This search asks at which strain along [001] under uniaxial stress Ni3PtSi4 (Pm) reaches a volume per atom of 12.566 Å³, within 0.010 Å³. UPET with PET-OMAD-S supplies the values. The available runs use -2.4, -1.2, 0, +1.2 and +2.4 %, and nothing lies in between.

The first run, at 0 %, gives 12.623 Å³. The current result is too high. Since stretching a crystal usually gives it more volume, the next run moves to -1.2 %, which gives 12.570 Å³. That is close enough to the target of 12.566 Å³, and the search ends here.